**Finding the biaxial strain in the (100) plane that gives Zn2CdTe3 (C222_1) the desired density**

The search described below seeks the biaxial strain in the (100) plane at which Zn2CdTe3 (C222_1) has a density of 5.823 g/cm³, within 0.007 g/cm³, with every run done with bond-order in LAMMPS. Runs are available at 0, +0.75, +1.5 and +2.25 % and at no other settings, which means the setting in question can only be one of these.

At +2.25 %, the first value obtained is 5.770 g/cm³. It is known that stretching a crystal usually lowers its density. With the current value too low, this pointed the search toward +0.75 %, and the run there gave 5.839 g/cm³. The runs at +0.75 % and +2.25 % fall on either side of the target, and a run at +1.5 %, between them, gives 5.804 g/cm³. The search ended without a setting inside the tolerance. Between the neighbouring settings +0.75 % and +1.5 %, the results bracket 5.823 g/cm³, yet both miss it by too much. The closest is +0.75 % with 5.839 g/cm³, while linear interpolation places the target near +1.09 %.